### Steering the volume per atom of ZrHfN2 (Pmmn) with the strain along [010] under uniaxial stress

The goal is to find the strain along [010] under uniaxial stress at which the volume per atom of ZrHfN2 (Pmmn) comes to 11.822 Å³, give or take 0.009 Å³. The tool for this is PET-OMat-S, run in UPET. Runs were possible at a fixed set of values, namely -2.25, -1.5, -0.75 and 0 %.

We start at 0 %. The result is 11.939 Å³. So far the value is too high. Physics tells us that stretching a crystal usually gives it more volume. That points the search toward −0.75 %. The run there gives 11.879 Å³.

By a linear estimate, the target lies near −1.46 %. The next run uses the closest setting, −1.5 %. It returns 11.822 Å³. This result is close enough to the target of 11.822 Å³. The search is over after three runs.